The aim is to find the shear strain between [110] and [001] at which Ba2HfTiO6 (Fm-3m) has a static permittivity of 73.7 within 0.3, using PBEsol calculations in VASP 6.6.1. Runs are available only at 0, +1.5, +3 and +4.5 %.

Run 1 at 0 %: 70.8. The first result, obtained at the outermost setting, is under the target. All remaining settings therefore lie in one direction, and the next run, with +3 %, gives 73.6. This meets the target: at +3 %, the value is 73.6, after two runs.